# Finding the biaxial strain in the (001) plane that gives TaNbP2 (Imm2) a chosen strain normal to the plane

For TaNbP2 (Imm2), we look for the biaxial strain in the (001) plane that gives a strain normal to the plane of -0.763 % within 0.200 %. The strain normal to the plane is calculated with PBE, using VASP. The available settings are -1.6, -0.8, +0.8 and +1.6 %. Values between them cannot be run.

Run 1 is at -0.8 % and gives 0.780 %. The next run uses +1.6 % and gives -1.511 %. This choice follows from two facts: the value so far is too high, and a crystal that is stretched in a plane usually gets thinner across it. A straight line through the last two runs reaches the target at about +0.82 %. The nearest available setting is +0.8 %, and it gives -0.693 %. The value is close enough to the target of -0.763 %, so no further run is needed.

The following table summarizes every run above, listed in the sequence in which it was done.

| strain (%) | normal strain (%) |
|---|---|
| -0.8 | 0.780 |
| 1.6 | -1.511 |
| 0.8 | -0.693 |